**Searching films that contain phosphorus for a given ionisation energy**

Using LDA in GPAW, we go through 11 films that contain phosphorus one at a time, looking for an ionisation energy of 5.011 eV within 0.020 eV. For the structures, we relied on a prior relaxation with PBE.

From earlier calculations we already know the band gap of each candidate:

| candidate | crystal structure | film | band gap (eV) |
|---|---|---|---|
| Al5P4N(100) | Imm2 | 7.5 Å | 1.421 |
| GaInSbP(11-20) | R3m | 6.4 Å | 0.209 |
| Mg2PBr(11-20) | R3m | 16.9 Å | 0.651 |
| Al3As2P(110) | – | 12 Å, P at the surface | 0.985 |
| ZnGeP2(110) | I-42d | 7.8 Å | 0.643 |
| In3SbP2(11-20) | P3m1 | 4.4 Å | 1.451 |
| GaIn2AsP2(100) | Imm2 | 8.3 Å | 1.192 |
| Al6As5P(10-10) | P31m | 18.1 Å | 1.427 |
| In2PN(11-20) | P3m1 | 9.7 Å | 0.288 |
| AlGa3AsP3(010) | Cm | 3.9 Å | 1.853 |
| Ga2InAsP2(100) | – | 8 Å, As at the surface | 1.209 |

Earlier results for films that contain phosphorus show that those with a larger band gap mostly have a higher ionisation energy. We use this to guide the choice.

The first candidate is Mg2PBr(11-20), and its ionisation energy comes out as 5.208 eV.

Above the target, so we choose GaInSbP(11-20), whose band gap of 0.209 eV is smaller, and obtain 5.015 eV.

That is within the tolerance, so the search is over.